Finding a crystal with a set formation energy among crystals that contain aluminium

We searched 14 crystals that contain aluminium for a formation energy of −1.37 eV/atom within 0.05 eV/atom, running PBEsol in CP2K on one candidate at a time. Earlier calculations had given the mean nearest-neighbour distance for every candidate, as listed below.

```
candidate,structure,mean nearest-neighbour distance (Å)
Al4Sb3P,P-43m,2.536
AlAuTe2,I-42d,2.679
AlAg,R-3m,2.787
ScAlSb2,P4/mmm,2.884
HfTiAl4,F-43m,2.746
YAlN2,P3m1,1.987
Al3Ga2P5,R3m,2.370
GaAlN2,P4/mmm,2.080
Al2Ni,antifluorite,2.447
Al2In4SbAs5,Cm,2.555
Ta2Al3Pt,P6_3/mmc,2.620
Al2GaInO6,P-3m1,1.925
Al8Cu3Ag,C222,2.549
AlNi3,Cu3Au type,2.494
```

In earlier results for crystals that contain aluminium, the formation energy was mostly higher when the mean nearest-neighbour distance was larger. The candidates were chosen with this in mind.

The first candidate was Al4Sb3P, with a formation energy of −0.18 eV/atom.

The value exceeded the target, so we moved to a smaller mean nearest-neighbour distance and took YAlN2 (1.987 Å), which gave −1.36 eV/atom.

This crystal was the one sought, which ended the search.